We search 15 crystals that contain barium for a crystal with a formation energy of -3.18 eV/atom, accepting deviations up to 0.10 eV/atom. Each candidate is calculated separately with PW91 in SIESTA. The table below gives, for each candidate, the volume per atom obtained in earlier calculations.

| candidate | structure | volume per atom (Å³) |
|---|---|---|
| BaSrTi2O6 | P4/mmm | 12.617 |
| BaSrTi2O6 | Imm2 | 12.833 |
| BaSn2P2 | I4/mmm | 28.911 |
| BaZr2PbO6 | Pmm2 | 15.030 |
| Ba2TiTaO6 | P4/mmm | 13.610 |
| BaNaP | P-62m | 28.999 |
| Ba2TiPbO6 | Fm-3m | 14.751 |
| Ba2CuSe3 | P-6 | 40.156 |
| Ba2ScTaO6 | P4/mmm | 14.265 |
| BaAl2 | cubic Laves | 25.892 |
| BaHfAl2O6 | P4/mmm | 10.756 |
| BaSrHf2O6 | Fm-3m | 14.521 |
| Ba2CuS3 | P-6 | 35.259 |
| Ba2ScTaO6 | Fm-3m | 14.213 |
| Ba2ZrSnO6 | Fm-3m | 14.943 |

Among crystals that contain barium, a larger volume per atom has in earlier results mostly gone together with a higher formation energy. The search uses this to decide which candidate to try.

For Ba2ScTaO6 (Fm-3m), with which the search opens, the result is -3.47 eV/atom. Since the result lies below the target, we turn to a crystal with a larger volume per atom, namely BaZr2PbO6 at 15.030 Å³. It gives -3.10 eV/atom. The crystal therefore matches the target within the tolerance and is the one the search was looking for.